Tuning the mean nearest-neighbour distance of HfSi (NiAs type) by shear strain between [001] and [010]

For HfSi (NiAs type), the shear strain between [001] and [010] that gives a mean nearest-neighbour distance of 2.672 Å, within 0.003 Å, is sought with LDA calculations in SIESTA 5.4.2. Available settings for runs: 0, +2.25, +4.5 and +6.75 %, and none in between.

Starting at +2.25 % gives 2.648 Å. The value falls short of the target, and the right direction is not yet clear. At 0 %, the result is 2.673 Å. The result lies within tolerance, and the search is complete after two runs.